Among 16 crystals that contain germanium, a crystal is sought whose maximum zone-centre phonon frequency without LO shift lies within 30.00 cm⁻¹ of 1093.39 cm⁻¹. The maximum zone-centre phonon frequency without LO shift is obtained candidate by candidate from SevenNet-l3i5 calculations in SevenNet.

The table below records the mean nearest-neighbour distance of the candidates, taken from earlier calculations.

| candidate | mean nearest-neighbour distance (Å) |
|---|---|
| SiGeSnN4 (P2_1/m) | 1.8234 |
| PdIr3Si3Ge (Pm) | 2.4409 |
| ZrNbGe2O6 (P4/mmm) | 2.1624 |
| TiPd4Ge (P-6m2) | 2.5915 |
| Al2Pt9Ge (P-3m1) | 2.7649 |
| MnCoNiGe (F-43m) | 2.4927 |
| Pt7Si2Ge2 (P3m1) | 2.4708 |
| HfSiGe2O8 (P3) | 1.7135 |
| NiPdGe (P-62m) | 2.4573 |
| Ru2SiGe (Heusler) | 2.5861 |
| WMo2Si2Ge4 (C2/m) | 2.6660 |
| GeTeO4 (Cmmm) | 1.9769 |
| Co3RuSi3Ge (R3) | 2.3301 |
| Sc2GeTe2Se2 (Imm2) | 2.7352 |
| Cu3Si2GeP6 (C2) | 2.2777 |
| Mg2ZnGeO4 (P4mm) | 2.0995 |

Among crystals that contain germanium, earlier results indicate that a larger mean nearest-neighbour distance mostly goes with a lower maximum zone-centre phonon frequency without LO shift. The selection of candidates is guided accordingly. The search started from Cu3Si2GeP6, for which the calculated maximum zone-centre phonon frequency without LO shift is 471.63 cm⁻¹. Since the value falls short of the target, the next candidate was chosen with a smaller mean nearest-neighbour distance. This is HfSiGe2O8, at 1.7135 Å, and the result was 1093.27 cm⁻¹. This identifies the crystal sought, and no further candidates need to be examined.